In this example we search 12 crystals that contain scandium for one with a band gap of 2.82 eV, within 0.10 eV. Each candidate's band gap is calculated in turn with r2SCAN in VASP 6.6.1.

From earlier calculations we already know the formation energy of each candidate:

```
candidate            formation energy (eV/atom)
LiScS2 (P3m1)                             -2.01
ScAl2SiNO (R-3m)                          -1.44
Sc3AlGaN5 (Cm)                            -1.59
Sc8Al2GaInN12 (P-1)                       -1.67
Sc3Ga5N8 (I-4m2)                          -1.04
YScGaN3 (Pm)                              -1.36
ScSbO3 (R-3)                              -2.52
LuYSc2O6 (R32)                            -3.76
YScAlInN4 (Pm)                            -1.26
Sc4AlGaIn2N8 (Fmm2)                       -1.21
Sc2AlInN4 (P4mm)                          -1.33
ScCr2 (P6_3/mmc)                           0.39
```

In earlier results for crystals that contain scandium, the formation energy and the band gap mostly move in opposite directions, with a higher formation energy going with a smaller band gap. This tells us which candidate to pick.

Our first calculation is for Sc2AlInN4, and it gives 0.60 eV. That falls short of the target, so we choose a candidate with a lower formation energy, namely ScSbO3 at -2.52 eV/atom. The calculation gives 3.02 eV. If we draw a straight line through the last two results, the target falls at a formation energy of roughly -2.42 eV/atom. The closest remaining candidate is LiScS2 (-2.01 eV/atom), which gives 2.26 eV. Here the search finishes, and it has not turned up the crystal we wanted. Based on our results and on the rule used to choose candidates, a formation energy between -2.52 eV/atom and -2.01 eV/atom would be expected, but none of the candidates still untried has one. Of everything we computed, ScSbO3's value of 3.02 eV was the closest.